Determination of the strain along [110] under uniaxial stress giving a set mean nearest-neighbour distance for AlAs (zinc blende)

Question: at which strain along [110] under uniaxial stress does the mean nearest-neighbour distance of AlAs (zinc blende) reach 2.396 Å, within 0.001 Å? Answered by calculations with GFN1-xTB in tblite. Only the settings -3.6, -2.4, -1.2 and 0 % are available for calculation.

At 0 %, the first run gives 2.416 Å.

It is known that stretching a crystal usually moves its atoms apart. With the value too high, the search moves to −2.4 %, which gives 2.403 Å.

By a straight line through the last two points, the target lies at about −3.7 %. Next run at −3.6 %, the nearest possible setting, gives 2.396 Å.

The target is 2.396 Å, and this result is within the tolerance. Total: three runs.